The aim is to identify which of 14 crystals of space group Fm-3m that contain hydrogen has a band gap of 2.107 eV, to within 0.200 eV. The band gap is calculated with PBEsol in Quantum ESPRESSO 7.5, one candidate at a time. Previous calculations have established the mean nearest-neighbour distance of each candidate. The table below presents these values.

```
candidate  mean nearest-neighbour distance (Å)
K2PtH6                                   1.915
Cs2AlAgH6                                2.102
Cs2MnH6                                  1.986
LaH3                                     2.383
Na2LiAlH6                                1.929
Cs2LiAlH6                                2.087
Li2PtH6                                  1.794
Cs2MnTlH6                                2.092
CsB3H3                                   1.519
Sr2RuH6                                  1.925
Mg2CdH6                                  2.061
Ca2RuH6                                  1.886
Cs2PtH6                                  1.986
Ca2OsH6                                  1.897
```

Earlier results for crystals of space group Fm-3m that contain hydrogen show that those with a larger mean nearest-neighbour distance mostly have a smaller band gap. This tendency guides the choice of candidates here.

The calculation for Ca2RuH6, taken first, gives 2.367 eV.

This value is too high, so a crystal with a larger mean nearest-neighbour distance is considered next: K2PtH6, whose mean nearest-neighbour distance is 1.915 Å. It gives 3.838 eV.

This departs from the rule of thumb: the result for K2PtH6 lies further from the target, so factors other than the mean nearest-neighbour distance must also play a part. To lower the result, a candidate with a larger mean nearest-neighbour distance is selected, namely Cs2AlAgH6 (2.102 Å). It yields 0.000 eV.

Since the result falls short of the target, the next candidate is chosen with a smaller mean nearest-neighbour distance. This is Sr2RuH6, with a mean nearest-neighbour distance of 1.925 Å, and its calculation yields 2.129 eV.

The deviation from the target lies within the tolerance. This crystal is accordingly the one sought, found after four runs.